Task: find the strain along [010] under uniaxial stress at which CuAg5Sn2 (Pm) has a transverse strain of 0.87 % ± 0.09 %, using PET-OMat-S in UPET 0.3.1. Calculations are limited to the settings -2, -1, +1 and +2 %.

The run at +1 % comes first and returns −0.43 %.

The value so far is too low. Since a crystal that is stretched in one direction usually shrinks across it, the next setting is −2 %, which gives 0.91 %. That meets the target 0.87 % within the tolerance. Search complete after two runs.